Using PBEsol in CP2K, I looked for the pressure at which the lattice parameter a of NaLi2Sb (Heusler) equals 6.66 Å to within 0.02 Å. I could only run the calculations at 0, 2.5, 5 and 7.5 GPa, so the answer has to come from those settings.

I started at 0 GPa and got 6.82 Å. So far the value was too high. It is well established that pressure usually shortens the lattice parameters, so the next setting to try was 2.5 GPa, and it gave 6.66 Å. Since this is within the tolerance, there was no need for another run.